The pressure is varied until the mean nearest-neighbour distance of CoNi6Pd (R-3m) equals 2.3803 Å to within 0.0030 Å. Each run is a calculation with PET-OMat-S in UPET 0.3.1. Calculations are available only at the following settings: 0, 5, 10 and 20 GPa.

Starting at 20 GPa, the value obtained is 2.3333 Å. With the value too low, the relation that pressure usually brings the atoms closer together determines the side on which to continue. The run at 10 GPa returns 2.3629 Å. A straight line through the last two runs reaches the target at about 4.1 GPa. The nearest available setting is 5 GPa, which gives 2.3797 Å. The deviation from 2.3803 Å is within the tolerance. The search is therefore complete after three runs.